The question is which biaxial strain in the (100) plane brings the minimum direct gap of BaCaMg4P4 (P2/m) to 1.13 eV, within 0.01 eV. Calculations with PBEsol in VASP 6.6.1 answer it. The available settings are 0, +1, +2 and +3 %. No others can be run.

Run one is at 0 %. It gives 1.21 eV. The first setting lay at the edge of the range. The resulting value was too high. The search could only continue in one direction. It continued with +2 %. The value there is 1.13 eV. The result lies within the tolerance. No further runs are needed.